The question was at which strain along [010] under uniaxial stress the transverse strain of ThO2 (Pnma) reached 0.285 %, within 0.050 %. It was answered with PBEsol calculations in the unnamed plane-wave code. Runs were available for -2, -1, +1 and +2 %, and only for these.

The first run, at +1 %, gave −0.263 %. The result up to this point was too low, and a crystal that is stretched in one direction usually shrinks across it. The search accordingly moved to −1 %, where the value was 0.266 %. Since this met the target within the tolerance, the search was complete after two runs.